### Picking out one of the crystals of four elements with a given band gap

Among 9 crystals of four elements, which one has a band gap of 2.3 eV, within 0.1 eV? We calculate the band gap one candidate at a time with mBJ in VASP. All crystal structures had been relaxed with r2SCAN before these calculations were run. Each candidate's mean atomic mass is already available, as listed here:

```
candidate    structure  mean atomic mass (u)
SiGe2SnO8         Imm2                 35.00
Al2Ga2Sb3As        R3m                 79.20
AlGa4BN6          P3m1                 33.39
ZnHg3SeS3           Pm                105.29
SiGe2Sn3N8          Pm                 45.82
Si3GeSnC5       C222_1                 33.56
Sr6BiSbN2        Fm-3m                 88.45
Sr2TiPbO6         Amm2                 52.63
TiSnPb2O6        Fm-3m                 67.70
```

So, going by earlier results for crystals of four elements, a higher mean atomic mass mostly means a smaller band gap, and that is how the candidate is chosen. First up is Sr2TiPbO6, which gives 1.6 eV. We're below the target, so we pick SiGe2SnO8, whose mean atomic mass of 35.00 u is lower. That gives 3.6 eV. Drawing a straight line through the last two points, the target should sit near a mean atomic mass of 46.46 u. The closest remaining candidate is SiGe2Sn3N8, at 45.82 u, which gives 2.1 eV. So here is where the search ends up. Going by the results so far and the rule we used to steer it, the crystal we want should have its mean atomic mass somewhere between 35.00 u and 45.82 u, but none of the untried candidates falls in that window. After three runs, the closest we got was the value of SiGe2Sn3N8, at 2.1 eV.